Here the question is which of 11 crystals of space group I-4m2 reaches a minimum optical phonon frequency of 32.8 cm⁻¹, give or take 5.0 cm⁻¹. The minimum optical phonon frequency is computed for one candidate at a time, with PET-OMat-S in UPET 0.3.1. For each candidate, the bulk modulus is available from earlier calculations:

\begin{tabular}{lr}
\hline
candidate & bulk modulus (GPa) \\
\hline
GaIn2Sb3 & 37.15 \\
Si2SnC3 & 173.99 \\
Zn2CdSe2S & 54.41 \\
Al2InB5N8 & 242.03 \\
ZrNiRuSi2 & 174.33 \\
YFeNiSi2 & 140.99 \\
NbMnC & 132.20 \\
MgCd4S5 & 53.83 \\
Al2CuAsTe2 & 56.29 \\
HfCoNiSi2 & 178.54 \\
Ge5Sn2Pb3 & 40.50 \\
\hline
\end{tabular}

Earlier results for crystals of space group I-4m2 show that those with a higher bulk modulus mostly have a higher minimum optical phonon frequency, and we use this to guide the choice.

Starting with Al2CuAsTe2, we obtain 54.4 cm⁻¹. The value is too high. GaIn2Sb3, whose bulk modulus is lower at 37.15 GPa, comes next and gives 35.9 cm⁻¹. That is within the tolerance, so the search ends with this crystal.